The task is to find the biaxial strain in the (0001) plane at which the mean nearest-neighbour distance of TaW2N3 (P-62c) reaches 2.203 Å, to within 0.002 Å. Calculations with PBEsol in VASP 6.6.1 are used to answer it. Only the settings -1.2, 0, +1.2 and +2.4 % are available for calculation.

Starting at 0 %, the value obtained is 2.190 Å. With the current result too low, the search moves to +1.2 %, because stretching a crystal usually moves its atoms apart. The new value is 2.199 Å. The change was in the right direction but insufficient, so we went on to +2.4 %, which gives 2.208 Å. The target of 2.203 Å falls between the results for the neighbouring settings +1.2 % and +2.4 %. Neither is within tolerance, so the search closes with no setting found. The best available is +1.2 % at 2.199 Å, and a straight-line estimate puts the target near +1.7 %.

The runs described above are listed below in the order in which they were carried out.

```
strain (%),mean nearest-neighbour distance (Å)
0,2.190
1.2,2.199
2.4,2.208
```